We calculate the maximum zone-centre phonon frequency without LO shift of 14 crystals of the CsCl type one by one with LDA in VASP until one reaches 292.22 cm⁻¹ within 6.00 cm⁻¹.

Earlier calculations provide the volume per atom of each candidate, listed below.

```
candidate	volume per atom (Å³)
AlRh	12.883
MgSc	21.715
AlIr	13.203
TmZn	20.412
LuMg	23.765
YCd	24.233
ZrCu	16.333
TaRu	15.232
InRh	15.874
ZnCu	11.908
AlCo	10.960
CoRh	11.947
NbV	15.050
MgAg	16.997
```

The search relies on earlier results for crystals of the CsCl type, in which a larger volume per atom mostly comes with a lower maximum zone-centre phonon frequency without LO shift.

The first candidate is MgSc, and its maximum zone-centre phonon frequency without LO shift comes out at 272.08 cm⁻¹.

Too low. We therefore turn to TmZn, whose volume per atom is smaller at 20.412 Å³, and obtain 145.67 cm⁻¹.

The result for TmZn moves away from the target, against the rule of thumb, so volume per atom does not decide everything. We continue the search. To bring the value up, we take AlCo, a crystal with a smaller volume per atom of 10.960 Å³. The result is 346.87 cm⁻¹.

By linear estimate from the last two results, the target lies near a volume per atom of 13.527 Å³. The closest remaining candidate, AlIr at 13.203 Å³, gives 295.91 cm⁻¹.

This is the crystal in question, and the search ends after four runs.